**The share of Ga replaced by Si at which GaAu (Pnma) reaches a given lattice parameter c**

To find the share of Ga replaced by Si at which GaAu (Pnma) has a lattice parameter c of 6.25 Å (within 0.01 Å), calculations were run with r2SCAN using VASP. The settings covered by the runs are 0, 6.25, 12.5 and 25 %. No other settings can be checked with this data.

The first run, at 6.25 %, gives 6.32 Å. The value is above the target, and a single run does not show the direction to take. A second run at 0 % gives 6.36 Å. A straight line through the last two runs reaches the target at about 17.2 %. The nearest available setting is 12.5 %, which gives 6.30 Å. A linear estimate from the last two runs gives about 22.9 %. The next run is therefore at 25 %, the nearest available setting, and the result is 6.25 Å. That lies close enough to the target of 6.25 Å, so no further runs are needed.